Which share of Cd replaced by Ba gives CdF2 (fluorite) a lattice parameter a of 6.14 Å? A deviation of up to 0.04 Å is accepted. The lattice parameter a is calculated with PBEsol in Quantum ESPRESSO. The available settings are 0, 25, 75 and 100 %. No others can be computed.

The first setting tried is 75 %. It yields 5.97 Å. The result lies below the target. Which way to move is not yet clear, so a second run follows at 25 %. It gives 5.59 Å.

A straight line through the last two runs reaches the target near 97 %. The nearest available setting is 100 %, which gives 6.16 Å. The target is 6.14 Å, and this result lies within the tolerance. We stop here.